The aim was to find the biaxial strain in the (001) plane that brings the minimum direct gap of ZrHf3O8 (P-42m) to 4.366 eV, within a tolerance of 0.020 eV, on the basis of PBE calculations carried out in CP2K. Runs can be carried out only at 0, +0.8, +1.6 and +2.4 %, with no intermediate settings.

At 0 %, the initial run returns 4.474 eV. With the first run placed at one end of the range of settings and its result too high, all remaining candidates lie on a single side. Among them, +0.8 % comes next, and it gives 4.372 eV. The value is within the tolerance, which ends the search.